We want to find, among 11 crystals that contain barium, one with a mean nearest-neighbour distance of 2.00 Å (within 0.04 Å). Each candidate is calculated in turn using PBEsol in VASP 6.6.1. Each candidate's mean atomic mass is known beforehand and shown below.

| candidate | mean atomic mass (u) |
|---|---|
| Ba2BiSb2 (Immm) | 145.43 |
| BaCu2As2 (I4/mmm) | 82.85 |
| BaZrN2 (P4/nmm) | 64.14 |
| BaFe2SnO6 (R32) | 46.37 |
| BaZnGeSb2 (P-6m2) | 103.77 |
| BaAu2Se2 (I4/mmm) | 137.84 |
| Ba3GeSe4 (Pm-3m) | 100.06 |
| Ba2TaAsO6 (Pmm2) | 62.65 |
| BaInAs (I4_1md) | 109.02 |
| Ba2CdTeS6 (I4/m) | 70.70 |
| Ba3NbAlO7 (I4mm) | 53.66 |

In crystals that contain barium, the mean atomic mass and mean nearest-neighbour distance have tended to move together in earlier results: a higher mean atomic mass mostly means a larger mean nearest-neighbour distance. That guides the search. I started with Ba2TaAsO6, whose mean nearest-neighbour distance comes out as 2.11 Å. Since the result is too high, I moved to a crystal with a lower mean atomic mass, namely Ba3NbAlO7 (53.66 u), which gives 2.13 Å. With Ba3NbAlO7 the value went the wrong way, contrary to the expected trend. The mean atomic mass clearly does not determine everything. Since the result is too high, I moved to a crystal with a lower mean atomic mass, namely BaFe2SnO6 (46.37 u), which gives 2.03 Å. With this result the crystal counts as a match for 2.00 Å, and no further candidates need to be checked.